### Locating a desired density among crystals of space group I4mm

Which of 10 crystals of space group I4mm comes to a density of 7.861 g/cm³, within 0.070 g/cm³? Calculations with r2SCAN+rVV10 in the unnamed plane-wave code, made one candidate at a time, answer this. The following table gives the known mean atomic mass for every candidate.

| candidate | mean atomic mass (u) |
|---|---|
| Sn3PbO4 | 78 |
| ZrTiGe2O6 | 38 |
| ZnPb3O4 | 94 |
| SnPb2SeS2 | 113 |
| ZrTiPb2O6 | 65 |
| SrNiGe3 | 73 |
| TiPbTeO2 | 83 |
| CdGePb2O4 | 83 |
| CdCuPb2O4 | 82 |
| BaTi2PbO6 | 54 |

Earlier results for crystals of space group I4mm show that those with a higher mean atomic mass mostly have a higher density, and I used this to guide the choice.

A first calculation for ZnPb3O4 gave 8.326 g/cm³. As the result was above the target, the next candidate needed a lower mean atomic mass. TiPbTeO2, with 83 u, gave 7.859 g/cm³. This crystal is the one that was sought, and the search ended after two runs.